Calculations with PET-OMat-S in UPET 0.3.1 are used to find the pressure at which the mean nearest-neighbour distance of BN (zinc blende) comes to 1.563 Å, within 0.001 Å. The available runs cover 0, 4, 8 and 16 GPa and nothing in between.

We start at 0 GPa and obtain 1.568 Å.
It is known that pressure usually brings the atoms closer together. With the current value too high, the search moves to 8 GPa and obtains 1.558 Å.
A straight line through the last two runs reaches the target at about 4.0 GPa. The nearest available setting is 4 GPa, which gives 1.563 Å.
This result falls inside the tolerance, and the search stops here.